Using MACE 0.3.16 and MACE-MPA-0, we search for the biaxial strain in the (0001) plane at which Si9Ge5 (R3m) reaches a volume per atom of 20.4 Å³ within 0.1 Å³. Calculations are available only at the following settings: -4.5, -3, -1.5 and 0 %.

To start, we try -1.5 %, which gives 20.9 Å³.

Physics tells us that stretching a crystal usually gives it more volume. With the current value too high, the search moves to -4.5 %, which gives 20.0 Å³.

From a linear estimate based on the last two results, the target lies near -3.2 %. At -3 %, the closest setting, the result is 20.4 Å³.

Since this result is within the tolerance of the target, no further run is needed.